The question is at which biaxial strain in the (001) plane the volume per atom of SrTiSnPbO6 (Pmm2) reaches 12.72 Å³, within 0.03 Å³. I answer it with LDA calculations in the unnamed plane-wave code. The available runs cover -3, -1.5, 0, +1.5 and +3 %, with nothing in between.

I start at 0 % and get 12.51 Å³.
The value so far is too low. Since stretching a crystal usually gives it more volume, I move to +3 %, which gives 12.97 Å³.
Going by a straight line through the last two points, the target lies at about +1.4 %. So I take +1.5 %, the nearest setting, which gives 12.72 Å³.
This lies within the tolerance, so I stop the search.